**Strain along [010] under uniaxial stress needed for a given volume per atom in ZnBi2O6 (Pmn2_1)**

At what strain along [010] under uniaxial stress is the volume per atom of ZnBi2O6 (Pmn2_1) equal to 14.24 Å³, within 0.02 Å³? PBE calculations in VASP give the answer. Runs are possible only at the following settings: -2.4, -1.2, 0, +1.2 and +2.4 %.

At −1.2 % the result is 13.96 Å³. The current value is too low. It is known that stretching a crystal usually gives it more volume. This points to +1.2 %, and the run there gives 14.13 Å³. A linear estimate from the last two runs puts the target near +2.8 %. The closest setting, +2.4 %, gives 14.24 Å³. Close enough to the target. Search finished after three runs.